Which of 10 crystals that contain carbon has a density of 12.971 g/cm³, within 0.300 g/cm³? This is answered by calculating the density of one candidate at a time, with PBEsol in GPAW 26.7.0.

For every candidate, the mean atomic mass is already known. It is given in the following table.

\begin{tabular}{lr}
\hline
candidate & mean atomic mass (u) \\
\hline
Ta2MoC3 (P-3m1) & 82.31 \\
BaP2C (R-3m) & 52.82 \\
Si12Ge3C (I-4m2) & 35.43 \\
GeSn4C3 (P3m1) & 72.94 \\
SnC (Pnnm) & 65.36 \\
TiCr3Al2C2 (P3m1) & 35.23 \\
ZrFe2C (Heusler) & 53.73 \\
Si3C (P-4m2) & 24.07 \\
Mg2C3 (Pnnm) & 16.93 \\
NbWSiC (Pmm2) & 79.21 \\
\hline
\end{tabular}

Within crystals that contain carbon, previous results show a link between the two properties: a higher mean atomic mass mostly means a higher density. The next candidate is chosen with this in mind. For the first candidate, GeSn4C3, the calculation gives 6.560 g/cm³. To bring the result up, the search picks a crystal with a higher mean atomic mass: Ta2MoC3 (82.31 u). It gives 12.784 g/cm³. This crystal fits the search, and no further candidates are needed.